Finding the strain along [010] under uniaxial stress that gives Ti2W5 (C2/m) the wanted uniaxial stress

We want the strain along [010] under uniaxial stress that brings the uniaxial stress of Ti2W5 (C2/m) to 2.5 GPa, allowing 0.5 GPa either way. Calculations with r2SCAN in VASP settle this. The workflow supports runs at -1.6, -0.8, +0.8 and +1.6 % and at no other settings.

To begin with, we calculate at -1.6 % and get -4.9 GPa. The value so far is too low. Since more stretching needs more tensile stress, the next setting to try is +0.8 %, which gave 2.4 GPa. This is close enough to the target of 2.5 GPa, and the search ends after two runs.